This section shows how to search a set of 12 crystals that contain copper for a bulk modulus of 196.90 GPa, within 7.00 GPa. The bulk modulus of each candidate is calculated in turn with MACE-MPA-0 in MACE.

Before we begin, it is helpful to see the volume per atom of each candidate. The values in the table come from earlier calculations.

| candidate | volume per atom (Å³) |
|---|---|
| Nb2CuRu (P4/mmm) | 15.74 |
| In2CuSbSe2 (I-4m2) | 28.89 |
| CaNiCuP2 (I-4m2) | 15.03 |
| LiCuPt2O6 (R32) | 10.52 |
| YCuSeO (R3m) | 18.27 |
| AlInCu2O4 (C2/m) | 12.31 |
| V3Cu3Sn2 (P-6m2) | 15.17 |
| Ni2CuO3 (Cmmm) | 9.52 |
| CoCuW6 (Pm-3) | 14.87 |
| In2CuAg (Pmm2) | 20.27 |
| Ti5Cu3 (P4/mmm) | 15.19 |
| AlCuPt6 (P4/mmm) | 14.90 |

It helps to know a trend seen in earlier results for crystals that contain copper: a larger volume per atom usually comes with a lower bulk modulus. We rely on this trend when picking candidates. To begin with, we calculate YCuSeO and find a bulk modulus of 76.44 GPa. We are below the target, so we look for a smaller volume per atom. The choice falls on Ni2CuO3, with 9.52 Å³, which gives 200.32 GPa. This crystal meets the target within the tolerance, which concludes the search.